Search over strain along [001] under uniaxial stress for a chosen volume per atom of Zn3BeTe4 (Cm)

I search for the strain along [001] under uniaxial stress that gives Zn3BeTe4 (Cm) a volume per atom of 28.092 Å³ (tolerance 0.020 Å³), calculating with PBE in VASP. Runs are possible at 0, +1, +2 and +3 % only, so I have to work with those points.

First run at 0 %: 27.685 Å³. The last result is too low, and stretching a crystal usually gives it more volume. I therefore chose +1 % as the next setting. Result: 27.821 Å³.

Taking the last two points as a straight line puts the target at roughly +3.0 %, so I go to +3 %, the nearest setting. It gives 28.104 Å³. That is within the tolerance, so I stop here after three runs.